Sought: the thickness of a film with (11-20) faces that brings the electron affinity of GaAlN2 (P3m1) to 3.21 eV, within 0.02 eV. Each run uses HSE06@PBE in GPAW. The structures used here had earlier been relaxed with PBE. The available settings are 4.8, 6.3, 7.9 and 9.5 Å. No other setting can be run.

The first run, at 4.8 Å, gives 3.60 eV. The first run used the setting at one end of the range, and its result was too high. Only settings on one side remain, so the next run used 6.3 Å, which gave 3.32 eV. The last step went the right way but not far enough, so 7.9 Å comes next. It gives 3.29 eV. Right direction, too small a step. The next run, at 9.5 Å, gives 3.22 eV. That result is within the tolerance, and the search stops after four runs.